## Identification of a crystal with a specified minimum direct gap among crystals that contain tantalum

A minimum direct gap of 1.8 eV, within 0.1 eV, is to be found among 10 crystals that contain tantalum. Calculations with PBEsol in VASP are carried out for one candidate at a time. From earlier calculations, the formation energy is known for each of the candidates. The table below gives these values.

| candidate | formation energy (eV/atom) |
|---|---|
| ScTaPb2O6 (I4/m) | −2.4551 |
| MgTaNbO6 (P-42_1m) | −2.8899 |
| TaGaO4 (I4_1/amd) | −2.4387 |
| Sr3TaIn3Si2O14 (P321) | −2.6044 |
| LaTi2TaO8 (I-4m2) | −3.0596 |
| LaScTaNbO8 (P2) | −3.2235 |
| ScTaSn2O6 (Fm-3m) | −2.3358 |
| La3TaO7 (C222_1) | −3.4653 |
| LaLuTa2O8 (P2) | −3.3446 |
| TaNb2SbO10 (P4mm) | −2.2837 |

The choice is guided by a trend seen in earlier results for crystals that contain tantalum: among them, a higher formation energy mostly goes with a smaller minimum direct gap.

1. The search begins with LaLuTa2O8, and its minimum direct gap is found to be 4.1 eV.
2. Since the value exceeds the target, a candidate with a higher formation energy is chosen, namely TaNb2SbO10 (−2.2837 eV/atom). The calculation yields 1.0 eV.
3. From a straight line through the two most recent results, a formation energy of about −2.5575 eV/atom is expected to meet the target. The next candidate is Sr3TaIn3Si2O14, whose formation energy of −2.6044 eV/atom comes closest, and the result is 3.0 eV.
4. If the last two results are joined by a straight line, the target corresponds to a formation energy of about −2.4120 eV/atom. Among the remaining crystals, TaGaO4, at −2.4387 eV/atom, lies nearest. It yields 3.7 eV.
5. For TaGaO4, the result departs from the target instead of approaching it. The formation energy therefore cannot be the sole guide, and the search goes on. A crystal with a higher formation energy is needed because the last value is too high. The choice falls on ScTaSn2O6 (formation energy −2.3358 eV/atom), which gives 1.8 eV.

The result lies within the tolerance of the target, so this is the crystal that was looked for, and the search is concluded after five runs.